The question: which of 9 point defects in crystals that contain phosphorus has a gap between filled and empty levels of 2.81 eV, within 0.10 eV? We calculate the gap between filled and empty levels with HSE06 in the unnamed plane-wave code, one candidate at a time.

From earlier calculations we already know the distance to the site's neighbours of each candidate:

```
candidate    crystal structure                      defect  mean distance to neighbours (Å)
Cu3PSe4                 Pmn2_1                    16.7% Hg                           2.7097
CuPN2                    I-42d   F-doped, cell of 32 atoms                           1.9132
BeCdGe2P4                  I-4  Hg-doped, cell of 40 atoms                           2.4958
AlSiP3                    Pnma  As-doped, cell of 40 atoms                           2.3478
Al4Ga2As3P3               P3m1  Be-doped, cell of 48 atoms                           2.2522
Cd2Sn2Sb3P                  C2                    8.33% Bi                           2.9709
Mg2PN3                  Cmc2_1                    12.5% As                           1.7737
In3CuP2Te2               P-4m2  Si-doped, cell of 32 atoms                           2.5597
GaP                zinc blende  Se-doped, cell of 32 atoms                           2.5949
```

Among point defects in crystals that contain phosphorus, a larger distance to the site's neighbours mostly goes with a smaller gap between filled and empty levels, according to earlier results. That helps us pick the next candidate.

The first candidate is Se-doped GaP, and its gap between filled and empty levels comes out as 0.63 eV. Below the target, so we choose Be-doped Al4Ga2As3P3, whose distance to the site's neighbours of 2.2522 Å is smaller, and obtain 0.00 eV. For Be-doped Al4Ga2As3P3, the value went the wrong way despite the rule of thumb. Clearly the distance to the site's neighbours does not decide everything, and the search continues. Since the result is below the target, we pick Mg2PN3 with 12.5% As, with a smaller distance to the site's neighbours of 1.7737 Å. Result: 4.92 eV. A straight line through the last two results puts the target at a distance to the site's neighbours of about 1.9789 Å. Of those left, F-doped CuPN2 comes nearest (1.9132 Å), and it gives 2.81 eV. That matches 2.81 eV within the tolerance, so this crystal is our answer.